Target: a maximum zone-centre phonon frequency without LO shift of 540.1 cm⁻¹ within 10.0 cm⁻¹, among 13 crystals of three elements. Each candidate was calculated individually with MACE-MPA-0 using MACE. Earlier calculations give the following values of the volume per atom for the candidates.

| candidate | volume per atom (Å³) |
|---|---|
| Ti2AgPd (Pmm2) | 16.31 |
| Ru4Si3Pb (R3) | 15.00 |
| ZnPt5Si (P4/mmm) | 15.41 |
| VCoAs2 (Pmn2_1) | 14.67 |
| Al2Pt9Ge (P4/mmm) | 15.21 |
| ZnCdTe2 (P3m1) | 33.24 |
| Ir4SiGe (P-6m2) | 14.22 |
| TaNbC (P3m1) | 13.90 |
| HfWSi4 (Amm2) | 15.05 |
| Li2SnF6 (P-31m) | 11.51 |
| Hf2ZnSi (P4/mmm) | 17.59 |
| ZnAu2O4 (I4_1/amd) | 14.73 |
| Zr2PC (P4/mmm) | 15.87 |

For crystals of three elements, earlier results indicate that the maximum zone-centre phonon frequency without LO shift tends to be lower when the volume per atom is larger. This was used to select the next candidate. For ZnPt5Si, the first candidate, the calculated maximum zone-centre phonon frequency without LO shift is 349.0 cm⁻¹. To raise the result, a candidate with a smaller volume per atom was selected: Li2SnF6, with 11.51 Å³. It gives 540.7 cm⁻¹. This crystal is the one sought, and the search ends after two runs.